### Screening crystals of space group Cm that contain nitrogen for a target formation energy

Calculations with LDA in SIESTA 5.4.2, done for one candidate at a time, are used to find which of 12 crystals of space group Cm that contain nitrogen has a formation energy of -0.3687 eV/atom, within 0.0600 eV/atom.

The table below lists the volume per atom of each candidate, taken from earlier calculations.

| candidate | volume per atom (Å³) |
|---|---|
| LiSiGeN3 | 10.238 |
| Y3Sc2Ga3N8 | 12.234 |
| Hf2Ti2NbN5 | 10.256 |
| Al2GaInN4 | 11.669 |
| Ti2Ta2CN3 | 11.584 |
| AlGa5As2N4 | 14.067 |
| ScAl2GaN4 | 11.373 |
| In2PN | 19.761 |
| Y3Sc2Al3N8 | 11.844 |
| NaSiGeN3 | 11.231 |
| HfGeSn2N4 | 14.956 |
| Ga2AsN | 16.140 |

Among crystals of space group Cm that contain nitrogen, a larger volume per atom has mostly gone with a higher formation energy in earlier results, and the search uses this as a guide. A first calculation, for Y3Sc2Al3N8, yields a formation energy of -2.0129 eV/atom. The next candidate, In2PN, has a larger volume per atom (19.761 Å³), as the last result was too low. It gives -0.1698 eV/atom. With the value above the target, Ga2AsN is tried next for its smaller volume per atom of 16.140 Å³. The result is -0.3997 eV/atom. With this crystal found, the search is complete after three runs.